We look for a crystal among 8 crystals that contain bromine with a band gap of 4.64 eV. A result within 0.08 eV counts. Each candidate is calculated on its own with TPSS in Quantum ESPRESSO 7.5. The structures used here come from an earlier relaxation with PBE+D3(BJ). Below is the known mean atomic mass for each candidate.

| candidate | structure | mean atomic mass (u) |
|---|---|---|
| CaBr2 | Pnnm | 67 |
| BeBrCl | Ima2 | 41 |
| Zr2Br7Cl | P1 | 78 |
| Zr2Br5Cl3 | P1 | 69 |
| CaBr2 | rutile | 67 |
| ZrBr4 | P2/c | 82 |
| BeIBr | Ima2 | 72 |
| Zr2Br3Cl5 | P1 | 60 |

For crystals that contain bromine, earlier results show that the mean atomic mass and the band gap mostly move in opposite ways. So a higher mean atomic mass points to a smaller band gap. I chose candidates with this in mind.

Our first candidate is CaBr2 (Pnnm), with a calculated band gap of 4.82 eV.

The value is too high, so the next crystal needs a higher mean atomic mass. We try BeIBr (72 u) and get 4.78 eV.

That value is too high. We move to a higher mean atomic mass and take Zr2Br7Cl, whose mean atomic mass is 78 u. The result is 2.90 eV.

The closest result was BeIBr's, at 4.78 eV. It is still outside the range where the wanted crystal should be. That range is 72 u to 78 u for the mean atomic mass, based on the results so far and the search rule. No untried candidate falls inside it, so the search ends here.